# Electron affinity across films with (11-20) faces: searching for a target value

The question is which of 12 films with (11-20) faces has an electron affinity of 4.07 eV, within 0.05 eV. The electron affinity is calculated with HSE06@PBE in GPAW 26.7.0, one candidate at a time. Before these calculations, the structures had been relaxed with a different method, PBEsol. Here are the band gaps of the candidates, taken from calculations done before:

| candidate | crystal structure | film | band gap (eV) |
|---|---|---|---|
| CdS(11-20) | wurtzite | 4.1 Å | 3.290 |
| CdPbS2(11-20) | R-3m | 6.0 Å | 1.145 |
| GaBN2(11-20) | R3m | 5.8 Å | 3.283 |
| AlB3N4(11-20) | P3m1 | 6.7 Å | 3.502 |
| Ga3AlN4(11-20) | P3m1 | 6.3 Å | 3.310 |
| Al2AsP(11-20) | R3m | 7.9 Å | 1.908 |
| AlAgO2(11-20) | R-3m | 7.2 Å | 2.774 |
| Al2InP3(11-20) | P3m1 | 5.9 Å | 1.272 |
| InAlN2(11-20) | R3m | 9.9 Å | 1.963 |
| SiGe(11-20) | R-3m | 5.9 Å, H-capped | 2.129 |
| AlN(11-20) | wurtzite | 9.4 Å | 4.301 |
| ZnHgSeS(11-20) | R3m | 4.1 Å | 2.660 |

Earlier results for films with (11-20) faces show that those with a larger band gap mostly have a smaller electron affinity. That is a useful guide when choosing the next candidate.

1. Starting with CdS(11-20), the result is 3.52 eV.
2. Too low. A smaller band gap should help, so ZnHgSeS(11-20) is next, with a band gap of 2.660 eV, and it gives 3.69 eV.
3. Drawing a straight line through the last two points, the target sits near a band gap of 1.252 eV. The closest remaining crystal is Al2InP3(11-20), at 1.272 eV, which gives 4.75 eV.
4. The linear estimate through the last two runs is a band gap near 2.162 eV. The best match left is SiGe(11-20), with 2.129 eV, giving 2.96 eV.
5. A linear estimate from the last two results suggests a band gap of about 1.598 eV. Among those left, Al2AsP(11-20) is closest with 1.908 eV. Its result is 4.06 eV.

So this crystal is the one, found after five runs.